Among 9 films that contain nitrogen, we seek one whose ionisation energy equals 4.295 eV within 0.080 eV, evaluating the candidates one after another with PBE in Quantum ESPRESSO 7.5.

Earlier calculations provide the mean nearest-neighbour distance for every candidate, as summarised below.

```
candidate         crystal structure                   film  mean nearest-neighbour distance (Å)
TaNO(001)                    P2_1/c                  5.2 Å                                 1.92
ZnGeN2(11-20)                   R3m                  4.8 Å                                 1.84
Li2HfN2(10-11)                P-3m1                  7.5 Å                                 1.94
Sc2AlN3(10-10)                P-3m1                  5.4 Å                                 1.94
YSc2InN4(100)                 I-4m2                 11.7 Å                                 2.24
Sc2AlInN4(11-20)               P3m1                  8.7 Å                                 1.99
CdSiSbN(11-20)                 P3m1                  7.8 Å                                 2.03
YAl2InN4(11-20)                P3m1                  5.1 Å                                 1.93
Si15P2N18(0001)                   –  7 Å, P at the surface                                 1.72
```

Among films that contain nitrogen, a larger mean nearest-neighbour distance has mostly gone with a lower ionisation energy in earlier results, which helped direct the search.

The first candidate is TaNO(001), whose ionisation energy comes out as 6.409 eV.

This is too high, so a crystal with a larger mean nearest-neighbour distance comes next: CdSiSbN(11-20), whose mean nearest-neighbour distance is 2.03 Å. It gives 4.809 eV.

The result is above the target, so YSc2InN4(100), with a larger mean nearest-neighbour distance of 2.24 Å, is calculated next and gives 3.731 eV.

The guiding rule, applied to the results gathered so far, narrows the mean nearest-neighbour distance of the wanted crystal to the range from 2.03 Å to 2.24 Å. None of the candidates left to try falls within it, so the screening stops short of its aim, the nearest value being the 4.809 eV found for CdSiSbN(11-20).